## Tuning the mean nearest-neighbour distance of AlN (zinc blende) by biaxial strain in the (111) plane

For AlN (zinc blende), the biaxial strain in the (111) plane is varied until the mean nearest-neighbour distance is 1.8919 Å within 0.0010 Å. All runs use PW91 in VASP. The settings open to calculation are -2, -1, 0, +1 and +2 %, and no others.

Starting at +1 % gives 1.9073 Å.

So far the result is too high, and because stretching a crystal usually moves its atoms apart, the search moves to 0 %: 1.9051 Å.

The step moved toward the target but fell short. At −2 % the result is 1.8795 Å.

A linear estimate through the last two results gives about −1.0 %. Nearest available is −1 %: 1.8921 Å.

Result at −1 %: 1.8921 Å. This meets the target of 1.8919 Å.